For CoSi2 (fluorite), the pressure is sought at which the phonon-limited resistivity at 300 K comes to 8.7 μΩ cm (within 0.1 μΩ cm). Calculations with PBEsol in the unnamed code were used for this. Only a fixed set of settings can be used for the runs, namely 0, 2, 4 and 8 GPa.

Starting at 0 GPa, the result is 9.1 μΩ cm. A result that is too high at the edge of the range leaves only one direction open. Accordingly, 4 GPa was chosen next, giving 8.5 μΩ cm. From a straight line through the two most recent results, the target should be met near 2.7 GPa. The run was made at 2 GPa, the nearest possible setting, giving 8.8 μΩ cm. This falls within the tolerance, so the search is complete after three runs.